Setting the mean nearest-neighbour distance of ReW3S8 (Pmm2) by varying the strain along [001] under uniaxial stress

The question is which strain along [001] under uniaxial stress gives ReW3S8 (Pmm2) a mean nearest-neighbour distance of 2.3826 Å, with a tolerance of 0.0007 Å. r2SCAN+D3(BJ)-ATM calculations in the unnamed code settle it. The available settings are -2.4, -1.2, 0, +1.2 and +2.4 %. No other setting can be run.

The first run, at -1.2 %, gives 2.3886 Å.

It is known that stretching a crystal usually moves its atoms apart. Because the current value is too high, the next run used -2.4 % and obtained 2.3828 Å. That result is within the tolerance, and the search stops after two runs.